Suppose we want the density of MgZnHg2O4 (Pmmm) to be 9.12 g/cm³, within 0.05 g/cm³. At which pressure does this happen? We find out through calculations with MACE-MPA-0, run in MACE 0.3.16. Only 0, 4, 8 and 16 GPa are available as settings for the runs, and any answer must be chosen from among them.

The first run is made at 0 GPa and gives a value of 8.83 g/cm³. Since the result so far is too low and since pressure raises the density, the sensible next step is 4 GPa. Running it gives 9.09 g/cm³. This is close enough to 9.12 g/cm³ to count as a match, so no further runs are needed. In total we made two runs.